# Memo: biaxial strain in the (111) plane needed to reach a target mean nearest-neighbour distance for Sn (diamond)

To find the biaxial strain in the (111) plane that brings the mean nearest-neighbour distance of Sn (diamond) to 2.810 Å (within 0.001 Å), a series of r2SCAN+rVV10 calculations was run in VASP 6.6.1. Runs are available only at -1.2, 0, +1.2 and +2.4 %.

First, at 0 %: 2.830 Å.

At this stage the value is too high. Given that stretching a crystal usually moves its atoms apart, −1.2 % is the setting to try. It returns 2.810 Å.

That is within tolerance of the target, so the search stops here.